Which of 10 crystals that contain nickel has a maximum zone-centre phonon frequency without LO shift of 315 cm⁻¹, within 3 cm⁻¹? The maximum zone-centre phonon frequency without LO shift is calculated with EAM in LAMMPS, one candidate at a time.

Below, the known mean atomic mass is given for each candidate.

```
candidate   structure  mean atomic mass (u)
Co2Ni3Cu3       P-4m2                    61
CoNi2Cu         I-4m2                    60
Ni2PdPt          Pmm2                   105
AlCo4Ni2Pt       R-3m                    72
NiPd3            C2/c                    94
FeCo2Ni4Pt       P4mm                    75
FeCo2Ni3         C2/m                    58
Ni2PdPt         I-4m2                   105
Fe2NiPd        P4/mmm                    69
Al2Ni       CdI2 type                    38
```

The choice is guided by earlier results for crystals that contain nickel: those with a higher mean atomic mass mostly have a lower maximum zone-centre phonon frequency without LO shift.

Starting with Fe2NiPd, the maximum zone-centre phonon frequency without LO shift comes out as 257 cm⁻¹.

Too low. Next comes Al2Ni, whose mean atomic mass is lower at 38 u, and it gives 328 cm⁻¹.

Too high. Next comes FeCo2Ni3, whose mean atomic mass is higher at 58 u, and it gives 314 cm⁻¹.

This is within the tolerance of the target, so this crystal is the one sought.